**Finding the strain along [11-20] under uniaxial stress that gives Ga2AsP (R3m) the wanted transverse strain**

At which strain along [11-20] under uniaxial stress does the transverse strain of Ga2AsP (R3m) reach -0.18 %, within 0.04 %? I ran PBE calculations in VASP to find out. The runs are limited to the following settings: -2, -1, +1 and +2 %.

Starting at -2 % gives 0.43 %. The value so far is too high. Since a crystal that is stretched in one direction usually shrinks across it, the next run goes to +1 %, which gives -0.21 %. This one is inside the tolerance, and the search ends with two runs. An interpolation between runs puts exactly -0.18 % at about +0.86 %.